The aim is to find the biaxial strain in the (110) plane at which Ba2ZrTiO6 (P4/mmm) has a mean nearest-neighbour distance of 2.1976 Å, to within 0.0010 Å. The runs use PBE in VASP 6.6.1. We can only run the calculations at -1.5, -1, -0.5 and 0 %.

Run one is at 0 %. It gives 2.2007 Å. The value so far is too high. Since stretching a crystal usually moves its atoms apart, we move to -0.5 %, which gives 2.1952 Å. Between the neighbouring settings -0.5 % and 0 % lies the target of 2.1976 Å, and neither result is within the tolerance. The nearest is -0.5 %, at 2.1952 Å. Linear interpolation between the two results places the target at roughly -0.28 %.